## Finding the thickness of a film with (010) faces that gives Mg2SeS (Pmmn) the wanted ionisation energy

The question for this entry: at which thickness of a film with (010) faces does the ionisation energy of Mg2SeS (Pmmn) reach 5.310 eV, within 0.020 eV? We answer it with SCAN calculations in VASP. The crystal structures were relaxed beforehand with PBEsol, not with the method used for these values. Calculations can be done at 5.3, 10.6, 16 and 21.3 Å, and at no other setting.

We start at 21.3 Å and get 5.214 eV. Because the first run already used an extreme setting and its value was too low, the search can only move in one direction. We tried 10.6 Å next, which gives 5.309 eV. That meets the target of 5.310 eV within the tolerance, so no further runs are needed.